The question is which of 9 crystals of four elements has a density of states near the Fermi level of 0.16 states/eV per atom, within 0.01 states/eV per atom. The density of states near the Fermi level is calculated for one candidate at a time with LDA in ABINIT. The geometries were not optimized with the present method. They had been relaxed with rev-vdW-DF2 in advance. Values of mean atomic mass, already available for each candidate, are as follows.

```
candidate,structure,mean atomic mass (u)
PtMoTe3Se,P3m1,125.47
CuPbTeS,R3m,107.60
GaInBiCl,P3m1,107.24
AlSbPN,P3m1,48.43
AlTlPN,P3m1,69.09
VMoTe3Se,P3m1,101.44
GaInSbCl,P3m1,85.44
GaBPN,P3m1,31.38
CuGeSb2S5,P3m1,60.00
```

For crystals of four elements, the density of states near the Fermi level is mostly higher where the mean atomic mass is higher, according to earlier results. This relation informs the selection.

For AlTlPN, the first candidate, the result is 0.48 states/eV per atom.

Because the result lies above the target, the choice falls on a crystal with a lower mean atomic mass, namely GaBPN (31.38 u). The calculated value is 0.16 states/eV per atom.

This satisfies the tolerance, so the crystal is the one sought. The search required two runs in total.